We search 10 crystals that contain gallium for an effective hole mass of 0.39 mₑ, within 0.07 mₑ. One candidate is calculated at a time, with TASK in VASP. Structure relaxation was done with r2SCAN prior to the calculations listed here.

Earlier calculations provide the minimum direct gap for all candidates, as listed here.

| candidate | minimum direct gap (eV) |
|---|---|
| GaB2P3 (P3m1) | 1.824 |
| AlGa5As2P4 (P3m1) | 1.764 |
| AlGa4P5 (I-4m2) | 2.354 |
| Al5Ga3Sb4As4 (Cm) | 0.729 |
| YV2GaO8 (I-4) | 2.684 |
| MgGaInO4 (Imma) | 4.161 |
| ZnGa2SnN4 (I-42m) | 1.605 |
| AlGa4Sb5 (I-4m2) | 1.003 |
| SrGaBO4 (Pnma) | 6.019 |
| Ga2Se2S (Imm2) | 2.718 |

In earlier results for crystals that contain gallium, the minimum direct gap and the effective hole mass mostly rise together. A larger minimum direct gap points to a larger effective hole mass. This guides the search. We start with YV2GaO8. It gives 1.94 mₑ. This is too high. So a crystal with a smaller minimum direct gap is next: Al5Ga3Sb4As4, with 0.729 eV. It gives 0.22 mₑ. Linear estimate: a minimum direct gap of about 0.922 eV. Nearest remaining candidate: AlGa4Sb5 (1.003 eV). Result: 0.11 mₑ. The result for AlGa4Sb5 moved away from the target, against the rule of thumb. So minimum direct gap is not all that counts. The search goes on. Since the result falls short of the target, the next candidate is chosen with a larger minimum direct gap. This is ZnGa2SnN4, with a minimum direct gap of 1.605 eV, and its calculation yields 0.35 mₑ. Result: ZnGa2SnN4, with 0.35 mₑ. This meets the target of 0.39 mₑ.